Here is our question. At which strain along [100] under uniaxial stress does the maximum zone-centre phonon frequency without LO shift of SiO2 (rutile) reach 906.5 cm⁻¹, within 0.5 cm⁻¹? We answer it with PBE calculations in VASP. Keep in mind that only a few settings are available. They are -1, -0.5, 0, +0.5 and +1 %.

The first run is at 0 %. It gives 905.3 cm⁻¹. The result is below the target. We do not yet know the direction to move. We try +1 % and get 898.6 cm⁻¹.

The last step went the wrong way. So we move to the other side, to -1 %. It gives 911.1 cm⁻¹. The results at -1 % and 0 % bracket the target. We choose -0.5 %, a setting between the two. The result is 908.0 cm⁻¹. Look at -0.5 % and 0 %. No other setting lies between them. The target of 906.5 cm⁻¹ falls between their results. But both results miss the tolerance. So the search ends with 0 % as the closest, at 905.3 cm⁻¹. Drawing a straight line between the two results gives about -0.22 %.